This search looked among 8 crystals with the wurtzite structure for one with a Young's modulus of 435.9 GPa, within 1.0 GPa, calculating one candidate after another with WC in SIESTA.

The table below lists the mean nearest-neighbour distance of each candidate, taken from earlier calculations.

| candidate | mean nearest-neighbour distance (Å) |
|---|---|
| CdS | 2.51 |
| GaSb | 2.66 |
| MgTe | 2.79 |
| ZnSe | 2.46 |
| InSb | 2.84 |
| SiC | 1.89 |
| AlSb | 2.68 |
| InP | 2.56 |

Among crystals with the wurtzite structure, earlier results had shown that the Young's modulus was mostly lower where the mean nearest-neighbour distance was larger. The candidates were picked with this in mind.

1. The first candidate was GaSb, with a Young's modulus of 74.0 GPa.
2. Too low, so the search moved to a smaller mean nearest-neighbour distance, choosing SiC at 1.89 Å. It gave 436.4 GPa.

That result was within the tolerance, and the search among the crystals ended with this one.